At which pressure does the lattice parameter c of SnS2 (CdI2 type) come to 5.561 Å, within 0.030 Å? The following runs with PET-OMat-S+D3(BJ) in UPET 0.3.1 settle this. The available settings are 0, 1.5, 3, 4.5 and 6 GPa. Calculations at any other setting cannot be requested.

A first run at 0 GPa yields 5.815 Å. The next run uses 3 GPa. It was chosen because the value so far is too high and because pressure usually shortens the lattice parameters. The result is 5.425 Å. A linear estimate based on the last two runs points to about 2.0 GPa. At 1.5 GPa, the closest setting available, we obtain 5.576 Å. The result is within the tolerance, which ends the search.

Here is the full list of runs, kept in the same order as they were made.

```
pressure (GPa)  c (Å)
0               5.815
3               5.425
1.5             5.576
```